Among 13 crystals of space group P3m1, I searched for the one whose minimum direct gap is 1.81 eV, with a tolerance of 0.20 eV. I calculated the minimum direct gap for each candidate in turn using HSE06 in VASP 6.6.1.

I started from earlier calculations of the volume per atom, which I collected for all candidates in this table:

```
candidate    volume per atom (Å³)
MgBeHg2Te4                 31.677
MgSnPbSe3                  25.718
Al5InSb6                   30.251
Al3Ga2InAs6                23.708
Ga6SbAs4P                  23.365
GaBN2                       8.538
Al3InN4                    11.577
Al5InP6                    21.276
Al5InN6                    11.163
GaAlAs2                    22.824
Al5InAs6                   23.717
AlAgTe2                    26.864
AlSiCN                     10.332
```

Earlier results for crystals of space group P3m1 show that those with a larger volume per atom mostly have a smaller minimum direct gap. I used this to guide my choice.

I began the search with Al5InP6 and obtained 2.49 eV. This was too high, so I chose a crystal with a larger volume per atom next: Al5InAs6, whose volume per atom is 23.717 Å³. It gave 1.88 eV. This crystal matches the target of 1.81 eV within the tolerance, which ended my search.